### Matching a required effective hole mass among crystals that contain lead

The search covers 15 crystals that contain lead for an effective hole mass of 0.394 mₑ ± 0.060 mₑ. Each candidate is calculated separately with PBE in VASP.

For each candidate, the minimum direct gap is available from earlier calculations. The values are as follows.

| candidate | structure | minimum direct gap (eV) |
|---|---|---|
| Ca2PbCl6 | P-3m1 | 4.2 |
| SnPb3F10 | Pmmm | 2.7 |
| ZnPb4Se4S | I4mm | 0.8 |
| CsPbCl3 | cubic perovskite | 2.2 |
| SrSn2PbO6 | I-42m | 1.7 |
| NbAlPb2O6 | P4/mmm | 0.9 |
| LiPbBO4 | I-4 | 1.7 |
| HgPb3Se2S2 | Cm | 1.1 |
| Sr2HfPbO6 | Amm2 | 1.1 |
| Tl2SnPbI6 | P4/mmm | 0.8 |
| TaAlPb2O6 | Pmm2 | 1.6 |
| Sc2PbTe4 | Pnma | 0.7 |
| PbSe | rock salt | 0.4 |
| Cd4Pb2TeS5 | P3m1 | 1.1 |
| Ti2SnPb3O9 | P-3m1 | 2.6 |

Earlier results for crystals that contain lead show that those with a larger minimum direct gap mostly have a larger effective hole mass. This guides the choice of the next candidate.

Candidate one, Cd4Pb2TeS5, yields 1.165 mₑ. PbSe follows, chosen for its smaller minimum direct gap of 0.4 eV. Result: 0.132 mₑ. A straight-line estimate gives a minimum direct gap of about 0.6 eV. Of the remaining candidates, Sc2PbTe4 at 0.7 eV is nearest. Result: 0.363 mₑ. The result lies within the tolerance, so the search stops at this crystal.